This brief looks among 13 crystals of space group P3m1 for one with a transverse speed of sound of 3.75 km/s, with a tolerance of 0.09 km/s. Runs use PBEsol in the unnamed plane-wave code, one candidate at a time. Each candidate's mean atomic mass is known in advance. The table gives it.

```
candidate    mean atomic mass (u)
HfTiPC                       67.3
SiGe3Sn2                     80.6
BeCd5Te4Se2                 103.3
AlGaInN3                     42.3
Cd2TeSe                     107.8
Hf2CrCN2                     74.8
Al4SbAs2P                    51.3
In4SbAs2P                    95.2
AlIn5As2P4                   72.9
Nb2WCN2                      68.3
Ga4SbAs2P                    72.7
TaMoCS                       80.2
TiCuAg2                      81.8
```

Guide for the choice: in earlier results for crystals of space group P3m1, crystals with a higher mean atomic mass have mostly had a lower transverse speed of sound.

1. The first candidate is In4SbAs2P, and its transverse speed of sound comes out as 2.09 km/s.
2. Too low. I pick HfTiPC, with a lower mean atomic mass of 67.3 u, and get 2.76 km/s.
3. Below the target, so the next candidate should have a lower mean atomic mass. Al4SbAs2P, at 51.3 u, gives 3.16 km/s.
4. That is too low, so I turn to a crystal with a lower mean atomic mass: AlGaInN3, at 42.3 u. It gives 3.80 km/s.

It matches the target of 3.75 km/s, and I stop after four runs.